Target: a minimum optical phonon frequency of 103 cm⁻¹ ± 1 cm⁻¹ for K2MgH4 (I4/mmm), by adjusting the biaxial strain in the (001) plane. Calculations: PBEsol, VASP. Settings available for runs: 0, +1.2, +2.4 and +3.6 %. Intermediate values are not covered.

At 0 %, the calculation gives 112 cm⁻¹. +2.4 % is tried next and gives 106 cm⁻¹. It was the only direction left, because the first run used an extreme setting and its value was too high. A straight line through the two latest runs hits the target near +3.6 %, so the next run is at +3.6 %. It gives 103 cm⁻¹. The result lies within the tolerance, and the search ends after three runs.